For Ni2Cu3Pd4Sn3 (P3m1), the density depends on pressure. Which value gives 10.533 g/cm³, within 0.020 g/cm³? PBEsol calculations in VASP decide. Each run must use one of the listed settings. These are 0, 2, 4 and 6 GPa.

We start at 6 GPa. The result is 10.759 g/cm³.

We know that pressure raises the density. The current value is too high. This points to 4 GPa as the next setting. The result is 10.647 g/cm³.

Draw a straight line through the last two results. It hits the target at about 2.0 GPa. We run the nearest setting, 2 GPa, and get 10.528 g/cm³.

That is close enough to 10.533 g/cm³. The search stops after three runs.